# Finding the strain along [0001] under uniaxial stress that gives Si2Ge5Sn (P3m1) a target mean nearest-neighbour distance

The task was to determine at which strain along [0001] under uniaxial stress Si2Ge5Sn (P3m1) has a mean nearest-neighbour distance of 2.4753 Å to within 0.0005 Å. I answered it with GFN1-xTB runs in tblite. In this setup, runs are possible only at -1.5, -1, -0.5 and 0 %.

I started at 0 % and obtained 2.4824 Å. The last value was too high. Because stretching a crystal usually moves its atoms apart, I chose -0.5 % for the next run, and it gave 2.4789 Å. The linear estimate from the two latest runs is -1.01 %. Taking the nearest setting, -1 %, I obtained 2.4752 Å. The result lies within the tolerance of the target, so no further runs are needed.